Question: which of 16 films with (100) faces has an ionisation energy of 9.1 eV, within 0.1 eV? The ionisation energy is calculated with r2SCAN in VASP, one candidate at a time. The crystal structures were relaxed beforehand with PBE.

Table: band gap of the candidates, from earlier calculations.

```
candidate           crystal structure                    film  band gap (eV)
AgInTe2(100)                  P-42_1m                   7.3 Å            1.0
SnPbSe2(100)                   P4/nmm                   8.7 Å            1.0
Si2GeSnC2(100)                  I-4m2                   3.5 Å            0.3
Si2CN4(100)                      Aea2                  13.8 Å            4.2
YNbO4(100)                       P2_1                  10.4 Å            3.2
SiO2(100)                      rutile                   6.3 Å            5.3
NbVO5(100)                     Pmn2_1                   5.6 Å            2.4
MgPbO2(100)                    P4/nmm                   9.6 Å            1.8
GeSnO4(100)                    Pmn2_1                   9.3 Å            0.8
Si2C(100)                        Imm2                   9.7 Å            0.7
CaMnO3(100)                      Pnma                  10.7 Å            0.6
LiBeP(100)                     P4/nmm                   9.0 Å            1.7
Si3SO5(100)                         –  13 Å, S at the surface            1.0
TiSiO4(100)                    Pmn2_1                   8.5 Å            2.5
Cs3Na6B3Se2O7(100)                  –  9 Å, Se at the surface            2.2
NbVO4(100)                      I-4m2                   7.8 Å            0.2
```

For films with (100) faces, earlier results indicate that the ionisation energy is mostly higher when the band gap is larger. This is used to select candidates. Run 1: LiBeP(100), ionisation energy 4.6 eV. Below target, so the next choice is SiO2(100), with a larger band gap of 5.3 eV. It yields 9.2 eV. SiO2(100) gives 9.2 eV and so meets the target.